## Setting the volume per atom of ScAlGaInO6 (R3) by strain along [0001] under uniaxial stress

We need the strain along [0001] under uniaxial stress that brings the volume per atom of ScAlGaInO6 (R3) to 10.755 Å³, within 0.008 Å³. Runs are made with SevenNet-0+D3(BJ) in SevenNet. The run grid is fixed at -1.5, -0.75, 0, +0.75 and +1.5 %. Points between these settings cannot be run.

Start at 0 %. Result: 10.712 Å³.

Current result: too low. From physics, stretching a crystal usually gives it more volume. So the search moves to +0.75 %. Result: 10.753 Å³. The result is close enough to 10.755 Å³. The search ends here, after two runs.